Which of 9 crystals of space group P6/mmm has a mean nearest-neighbour distance of 2.6875 Å, within 0.0200 Å? Candidates are calculated one by one with PET-OMat-S in UPET.

The table lists the known mean atomic mass of each candidate.

| candidate | mean atomic mass (u) |
|---|---|
| CuSn | 91.1 |
| LuCo3B2 | 62.2 |
| RuSi2 | 52.4 |
| Nb | 92.9 |
| LuCo3P2 | 69.0 |
| RuSn | 109.9 |
| YRu3Pb2 | 134.4 |
| Mg2ReB6 | 33.3 |
| SrCu5 | 67.6 |

Earlier results for crystals of space group P6/mmm show that a higher mean atomic mass mostly comes with a larger mean nearest-neighbour distance. This guides the choice of candidate.

First candidate: YRu3Pb2. Mean nearest-neighbour distance: 2.8329 Å. This is too high, so a crystal with a lower mean atomic mass comes next: Nb, whose mean atomic mass is 92.9 u. It gives 2.6970 Å. Target met. This crystal ends the search after two runs.